To find out at which biaxial strain in the (001) plane the mean nearest-neighbour distance of Si11Sn (C222) equals 2.5024 Å within 0.0020 Å, a series of r2SCAN runs was made in VASP 6.6.1. Runs exist for -1.6, -0.8, 0, +0.8 and +1.6 % and for no other settings.

The search begins at 0 %, with a result of 2.4934 Å. The value so far is too low. Since stretching a crystal usually moves its atoms apart, the next setting to try is +1.6 %, which gives 2.5097 Å.

A linear estimate from the last two runs points to about +0.88 %. We use +0.8 %, the closest setting available, and get 2.5018 Å. This is close enough to the target of 2.5024 Å, and the search ends after three runs.

To keep track, the runs above are listed again in the table, in the same order in which they were made.

| strain (%) | mean nearest-neighbour distance (Å) |
|---|---|
| 0 | 2.4934 |
| 1.6 | 2.5097 |
| 0.8 | 2.5018 |